Which pressure brings the longitudinal speed of sound of ZrC (rock salt) to 8.43 km/s, within 0.01 km/s? Calculations with PBEsol in VASP can answer this. Runs are possible at 0, 1.5, 3 and 6 GPa and at no other settings.

At 1.5 GPa, the calculation gives 8.38 km/s. Because the result is too low and the trend is not yet known, I ran a second calculation at 3 GPa. The result was 8.43 km/s. This agrees with 8.43 km/s within the tolerance, so no further runs are needed.